Transverse speed of sound of AlFeCo2 (Heusler) as a function of share of Al replaced by In

The question is: what share of Al replaced by In brings the transverse speed of sound of AlFeCo2 (Heusler) to 3.43 km/s, to within 0.06 km/s? The calculations use PBEsol in the unnamed code. For this question, the set of allowed settings is fixed: 0, 33.3, 66.7 and 100 %.

At 100 %, the first run gives 2.72 km/s.

The result of the first run, made at the edge of the range of settings, was below the target. This leaves settings on one side only. Of these, 33.3 % is run next, with the result 3.40 km/s.

The result meets the target of 3.43 km/s within the tolerance. The search stops here.